# Sr3ZrTiRuO9 (P3m1): determination of the strain along [0001] under uniaxial stress required for a specified volume per atom

This memo sets out a search for the strain along [0001] under uniaxial stress giving Sr3ZrTiRuO9 (P3m1) a volume per atom of 13.109 Å³ within 0.007 Å³, using MACE-MPA-0 calculations in MACE. Only the settings -2.4, -1.6, -0.8 and 0 % are available for calculation.

We began at 0 %, which gives 13.194 Å³. The result stands too high, and stretching a crystal usually gives it more volume. On that basis -1.6 % is chosen next and gives 13.107 Å³. That is within tolerance. The required setting is -1.6 %, giving 13.107 Å³ against a target of 13.109 Å³, found in two runs. Interpolation between the runs suggests that 13.109 Å³ exactly corresponds to about -1.563 %.